Using PBE0@PBE calculations in GPAW, one crystal at a time, we look among 15 crystals that contain potassium for a minimum direct gap of 4.856 eV, within 0.300 eV. The crystal structures used here had been relaxed beforehand with another method, PBEsol.

Each candidate is listed below together with its mean atomic mass, which is known beforehand.

```
candidate          mean atomic mass (u)
K2Be2SbAs (P-6m2)                    49
K3TaO8 (I-42m)                       36
KZnAs (P6_3/mmc)                     60
KNaF2 (R-3m)                         25
KF (rock salt)                       29
KLaAsCl (R3m)                        72
K2Hg3Si2S8 (C2)                      66
KLaTe2 (R-3m)                       108
K2S3 (Cmc2_1)                        35
K2TaNbO6 (Amm2)                      45
KBrF6 (R-3)                          29
KYO2 (R-3m)                          40
KTlCl2 (P-3m1)                       79
KO (P6_3/mmc)                        28
KNbO3 (R3m)                          36
```

Earlier results for crystals that contain potassium show that mean atomic mass and minimum direct gap mostly move in opposite directions, so that a higher mean atomic mass tends to go with a smaller value of minimum direct gap. We use this to guide the choice among the candidates.

For K2Hg3Si2S8, our first candidate, the result is 3.870 eV.

That falls short, so we pick a candidate with a lower mean atomic mass, namely KZnAs (60 u), which yields 1.932 eV.

With KZnAs the value moved the wrong way, which shows that the mean atomic mass is not the only thing that matters. We carry on. We are below the target and therefore move to a lower mean atomic mass. For KF, at 29 u, we find 9.202 eV.

Joining the last two results by a straight line, we expect the target near a mean atomic mass of 48 u. The closest remaining candidate is K2Be2SbAs, at 49 u, which yields 1.975 eV.

If the last two results are joined by a straight line, the target falls at a mean atomic mass of about 41 u. The remaining candidate closest to this is KYO2, with 40 u, and we find 6.758 eV.

A linear estimate from the last two points places the target at a mean atomic mass of roughly 44 u. We therefore take K2TaNbO6 (45 u), the nearest of those left, and obtain 4.731 eV.

The result meets the condition, so this is the crystal sought, found after six runs.